# Screening films with (10-10) faces for a target surface energy

Which of 14 films with (10-10) faces has a surface energy of 1.72 J/m², within 0.09 J/m²? The surface energy is calculated for one candidate at a time with SevenNet-0 in SevenNet 0.13.0.

Earlier calculations give the mean nearest-neighbour distance of each candidate, as listed below.

| candidate | crystal structure | film | mean nearest-neighbour distance (Å) |
|---|---|---|---|
| CoCu(10-10) | NiAs type | 4.3 Å | 2.398 |
| ZnGaAu(10-10) | P-62m | 18.8 Å | 2.676 |
| Re2N(10-10) | P6_3/mmc | 5.0 Å | 2.062 |
| GaAs(10-10) | wurtzite | 13.8 Å | 2.462 |
| GaCuO2(10-10) | R-3m | 6.0 Å | 1.856 |
| CuI(10-10) | wurtzite | 3.6 Å | 2.528 |
| YSc2N3(10-10) | P-3m1 | 8.5 Å | 2.107 |
| ZrTaC2(10-10) | R-3m | 3.7 Å | 2.164 |
| PtBi(10-10) | NiAs type | 3.8 Å | 2.817 |
| FeGe(10-10) | P6/mmm | 5.7 Å | 2.433 |
| Ti3CN2(10-10) | P-3m1 | 10.5 Å | 2.026 |
| Mg3Zn2CdO6(10-10) | P31m | 10.0 Å | 1.967 |
| Nb2AlC(10-10) | P6_3/mmc | 13.5 Å | 2.330 |
| Li2Mg3Au(10-10) | P-3m1 | 12.0 Å | 2.805 |

The choice is guided by a trend seen in earlier results for films with (10-10) faces: those with a larger mean nearest-neighbour distance mostly show a lower surface energy.

For the first candidate, FeGe(10-10), the result is 1.49 J/m².

The result is below the target. The next candidate, CoCu(10-10), has a smaller mean nearest-neighbour distance of 2.398 Å and gives 1.68 J/m².

That matches the target of 1.72 J/m², and the search stops with this crystal.